### Finding the strain along [11-20] under uniaxial stress that gives MgZnGe2O6 (R3) a target minimum direct gap

We want the minimum direct gap of MgZnGe2O6 (R3) to come to 5.009 eV, give or take 0.007 eV, and we look for the strain along [11-20] under uniaxial stress that does this. Each run is an mBJ calculation in VASP 6.6.1. The crystal structures were relaxed beforehand with a different method, PBEsol. The available settings are -2.4, -1.2, 0, +1.2 and +2.4 %, and no others can be used for a run.

Our first calculation is at 0 %. It gives 4.962 eV. We are below the target and need a second point to find the direction. At +2.4 % the result is 4.776 eV. That step took us the wrong way. At -1.2 %, on the opposite side, the result is 4.988 eV. We moved in the right direction, just not far enough. The next run, at -2.4 %, gives 5.005 eV. This matches the target of 5.009 eV within the tolerance, so the search stops after four runs.

The following table summarises the runs discussed so far, from first to last.

```
strain (%)  minimum direct gap (eV)
0                             4.962
2.4                           4.776
-1.2                          4.988
-2.4                          5.005
```